Si (diamond) and share of Si replaced by Ge: a step-by-step search for a wanted lattice parameter c

Our question is at what share of Si replaced by Ge the lattice parameter c of Si (diamond) reaches 5.60 Å, allowing a tolerance of 0.01 Å. To answer it, we run calculations with r2SCAN in the unnamed code. Only 0, 25, 50, 75 and 100 % are available as settings for the runs, and any answer must be chosen from among them.

A first run at 0 % gives us 5.44 Å. Since the first run sat at the edge of the available settings and its value was too low, all remaining candidates lie on one side. Of these, 25 % comes next, and it gives 5.49 Å.

If we draw a straight line through the two most recent results, it meets the target near 80 %. We therefore run at 75 %, the closest available setting, and get 5.60 Å. The result lies within the tolerance, which means the search is finished. Reaching 5.60 Å took three runs.